We looked for the pressure at which the density of Sr2ZrSnO6 (Amm2) comes to 5.694 g/cm³, allowing a tolerance of 0.010 g/cm³. Each run used PBE in VASP 6.6.1. Calculations are available only at the following settings: 0, 2, 4 and 8 GPa.

The search begins at 0 GPa, which gives 5.612 g/cm³. The value so far is too low. Since pressure raises the density, the next setting to try is 4 GPa, which gives 5.759 g/cm³.

A straight-line estimate through the last two runs lands at about 2.2 GPa. Since 2 GPa is the nearest available setting, that was run next, giving 5.688 g/cm³. This is within the tolerance of the target, so the search stops here after three runs.